We sought the biaxial strain in the (001) plane at which SiC (zinc blende) had a mean nearest-neighbour distance of 1.904 Å, within 0.001 Å, and answered the question with PBEsol+D3 in SIESTA. No settings other than 0, +0.5, +1 and +1.5 % could be used for the runs.

The value obtained in the first run, at 0 %, was 1.891 Å.

The current result was too low. As stretching a crystal usually moves its atoms apart, the setting was moved to +0.5 %, where the value came out at 1.895 Å.

A straight line through the two most recent runs met the target at roughly +1.62 %. Since +1.5 % was the nearest available setting, it was taken next. It gave 1.904 Å.

It fell within the tolerance, so the search stopped at this point.

The entries in the table below follow the sequence in which the calculations were performed.

| strain (%) | mean nearest-neighbour distance (Å) |
|---|---|
| 0 | 1.891 |
| 0.5 | 1.895 |
| 1.5 | 1.904 |